We look for a crystal with a maximum zone-centre phonon frequency without LO shift of 326.24 cm⁻¹, give or take 30.00 cm⁻¹, among 15 crystals of four elements. Each candidate is calculated in turn with PBEsol in the unnamed plane-wave code. For each candidate, the volume per atom from earlier calculations is listed here.

| candidate | structure | volume per atom (Å³) |
|---|---|---|
| Sc2GaIn2N5 | R-3m | 11.348 |
| ZrHfPb2O6 | Pmm2 | 14.277 |
| Zr2HfNbN4 | I-4m2 | 11.361 |
| Al4SbAsP2 | R3m | 23.036 |
| AlGa3Sb2As2 | Cmm2 | 25.629 |
| MgSc2HfO6 | R3 | 11.477 |
| Ba2InPO6 | P4/mmm | 13.030 |
| MgH2SO5 | C2/c | 9.934 |
| AlIn2Sb2P | P3m1 | 29.527 |
| Ti3TaAl2N2 | P3m1 | 13.075 |
| Ba3HfTi2O9 | P-3m1 | 13.095 |
| Ba2Ti3PbO9 | P4/mmm | 12.356 |
| SrLaNb2O6 | I-42m | 12.912 |
| Cu6Hg3As4S12 | R3 | 19.845 |
| Nb4MoC2N3 | P-6m2 | 10.664 |

In crystals of four elements, as earlier results show, the maximum zone-centre phonon frequency without LO shift mostly decreases as the volume per atom becomes larger. This served as our guide in the search.

We start with Ba3HfTi2O9, which gives 776.76 cm⁻¹.

Too high, so we move to a larger volume per atom. The candidate ZrHfPb2O6 has 14.277 Å³ and gives 725.38 cm⁻¹.

A straight-line estimate through the latest two results gives a volume per atom of about 23.459 Å³. Of the candidates not yet calculated, Al4SbAsP2 lies nearest, at 23.036 Å³, and yields 442.78 cm⁻¹.

A linear estimate from the last two results gives a volume per atom of about 26.648 Å³. The closest remaining candidate is AlGa3Sb2As2, at 25.629 Å³. It gives 329.61 cm⁻¹.

This crystal therefore meets the requirement, which completes the search after four runs.